The aim is to identify which of 11 films with (100) faces has a work function of 5.101 eV, within 0.030 eV. The work function is calculated for one candidate at a time, using PBEsol in VASP 6.6.1.

The following table gives the mean nearest-neighbour distance of each candidate, taken from previous calculations.

| candidate | crystal structure | film | mean nearest-neighbour distance (Å) |
|---|---|---|---|
| WMoSi2Ge2(100) | – | 8 Å, Ge at the surface | 2.60 |
| CoNiCu(100) | Imm2 | 6.2 Å | 2.37 |
| HgTe(100) | I-4m2 | 14.7 Å | 2.98 |
| ZrGeSb(100) | P4/nmm | 9.5 Å | 2.79 |
| NiCu2Ag(100) | I-4m2 | 7.4 Å | 2.51 |
| CoCu(100) | P4/nmm | 5.4 Å | 2.39 |
| RuB2(100) | Pmmn | 8.6 Å | 1.88 |
| NiPdSi2(100) | Pmn2_1 | 8.5 Å | 2.29 |
| FeCo2WP2(100) | Pmn2_1 | 7.2 Å | 2.23 |
| AlCu3(100) | Pmmn | 8.3 Å | 2.53 |
| LaInRh2Sb(100) | I4mm | 6.6 Å | 2.62 |

Previous calculations on films with (100) faces show a tendency for the work function to be smaller when the mean nearest-neighbour distance is larger. This tendency informs the choice of the next candidate.

The search begins with NiCu2Ag(100). Its work function is calculated to be 4.719 eV. Being below the target, this result points to a crystal with a smaller mean nearest-neighbour distance. FeCo2WP2(100), whose mean nearest-neighbour distance is 2.23 Å, gives 4.868 eV. The value lies below the target. The search therefore moves to RuB2(100), whose mean nearest-neighbour distance of 1.88 Å is smaller, and obtains 5.113 eV. This is the crystal that was sought, and the search concludes here.